# Identifying a crystal with a given minimum direct gap among crystals of two elements

Among 8 crystals of two elements, we look for a minimum direct gap of 3.901 eV, allowing a tolerance of 0.090 eV. The minimum direct gap is computed with TASK in VASP, one candidate at a time. The geometries were taken from a preceding relaxation with HSE06.

For all candidates, the mean atomic mass is known in advance, as given in the following table.

| candidate | structure | mean atomic mass (u) |
|---|---|---|
| HfO2 | P4_2/nmc | 70.2 |
| CdTe | zinc blende | 120.0 |
| SiC | P6_3mc | 20.0 |
| InP | wurtzite | 72.9 |
| SnO2 | Pa-3 | 50.2 |
| Nb2O5 | C2/m | 38.0 |
| WO3 | ReO3 type | 58.0 |
| PbTe | rock salt | 167.4 |

In crystals of two elements, as earlier results show, those with a higher mean atomic mass mostly have a smaller minimum direct gap. The search is directed accordingly.

1. Starting with InP, we obtain a minimum direct gap of 1.835 eV.
2. The value falls short of the target, so we turn to a lower mean atomic mass and calculate SiC (20.0 u), which yields 4.157 eV.
3. A straight line through the last two results puts the target at a mean atomic mass of about 25.8 u. Of the crystals left, Nb2O5 comes nearest, with 38.0 u, and gives 3.942 eV.

No further crystals need to be examined, since this one meets the target within the tolerance.